One at a time, 16 crystals that contain gallium are calculated with LDA in SIESTA until one gives a formation energy of −0.4453 eV/atom within 0.0500 eV/atom.

As a starting point, the table below gives the volume per atom of each candidate from earlier calculations.

```
candidate       structure  volume per atom (Å³)
Zn2GaAgTe4          I-42m                27.930
Al3Ga4As7              C2                22.545
Ga3In2Sb3P2          Imm2                26.608
GaCu2BiO4           P-3m1                13.397
GaInGeTe4           I-4m2                28.193
Ga5AsP4               R3m                20.359
AlGaIn3As5            R3m                25.674
AlGaIn2As4             Cm                25.122
GaInN2              P-4m2                13.152
LiGaNCl               R3m                12.622
Al2Ga2SbN3             Cm                16.301
BaTiGaIr            F-43m                18.543
Ga2B3AsN4            Imm2                 9.234
YSc2Ga2N5             R3m                10.852
AlGaSbP                Pm                24.006
Ga2Pd        antifluorite                16.749
```

Within crystals that contain gallium, previous results link a larger volume per atom mostly to a higher formation energy. The next candidate is chosen with this in mind. For AlGaIn3As5, the first candidate, the calculated formation energy is −0.2804 eV/atom. A smaller volume per atom is needed, and Al3Ga4As7 (22.545 Å³) is calculated next, returning −0.4002 eV/atom. With this, the crystal sought is found after two runs.